## Which of the crystals that contain carbon has the shear modulus we want

Our task is to find, among 15 crystals that contain carbon, a crystal with a shear modulus of 27.99 GPa, within 5.00 GPa. Each candidate gets its own PET-MAD-S 1.6 calculation in UPET. We know the formation energy of every candidate from earlier calculations. The table shows them.

\begin{tabular}{lrr}
\hline
candidate & structure & formation energy (eV/atom) \\
\hline
Ti4VC2N3 & R3m & -1.5013 \\
Ta3NbC4 & C2/m & -0.7285 \\
NbVSiC & R3m & -0.4923 \\
Ge2SnC3 & Cm & 0.5291 \\
VTlC2 & R3m & 0.8892 \\
Hf3Ti3CN5 & P2/m & -1.8189 \\
Ti3Ta2NbC6 & P3m1 & -0.9139 \\
Nb2VCN2 & C2 & -1.0290 \\
TaNbCN & Imm2 & -0.9160 \\
GePb4C3 & Amm2 & 1.2500 \\
Hf2Mo2C3N & R3m & -0.7208 \\
Ca3TeC & Pm-3m & -0.7468 \\
Ge5C3 & Pm & 0.5688 \\
Si12GeC3 & R3 & 0.4017 \\
Ta2Nb2WC5 & R-3m & -0.5302 \\
\hline
\end{tabular}

Among crystals that contain carbon, a higher formation energy mostly goes with a lower shear modulus, judging by earlier results. That guides our choice here.

Our first calculation, for Ca3TeC, gives a shear modulus of 41.74 GPa. That lands too high. We choose Ta2Nb2WC5, which has a higher formation energy of −0.5302 eV/atom, and get 136.02 GPa. The result for Ta2Nb2WC5 moves away from the target, against the rule of thumb, so formation energy is not all that matters. We keep searching. Since we're above the target, we try VTlC2, with its higher formation energy of 0.8892 eV/atom. It gives 34.90 GPa. The linear estimate from our last two results points to a formation energy of about 0.9862 eV/atom. We take GePb4C3, nearest at 1.2500 eV/atom, and get 30.48 GPa. This crystal fits 27.99 GPa, and the search ends here after four runs.